# Screening crystals of space group C2/m for a crystal with a given effective hole mass

To find a crystal among 10 crystals of space group C2/m whose effective hole mass is 1.344 mₑ, within 0.040 mₑ, we run PBE calculations in SIESTA 5.4.2 for one candidate at a time. Earlier calculations give the band gap for every candidate, as listed in the following table.

| candidate | band gap (eV) |
|---|---|
| Cs2CuAuO2 | 1.437 |
| Al2Ga2SiO8 | 3.058 |
| Li2ScAsS4 | 1.661 |
| YSc4Al2N7 | 0.391 |
| Cs2CuAgO2 | 1.282 |
| Li2YScS4 | 1.665 |
| Sc5GaN6 | 0.361 |
| Li2ScSbS4 | 1.224 |
| Li2ScBiS4 | 1.677 |
| Y2Sc2AlN5 | 0.303 |

Earlier results help here. Among crystals of space group C2/m, those whose band gap is larger mostly have an effective hole mass that is larger, and this guides the choice.

1. The first candidate is YSc4Al2N7, and its effective hole mass comes out as 0.387 mₑ.
2. The result is too low. Following the rule of thumb, we pick Cs2CuAgO2, which has a larger band gap of 1.282 eV, and obtain 1.334 mₑ.

That settles the search: this crystal is the one that was looked for.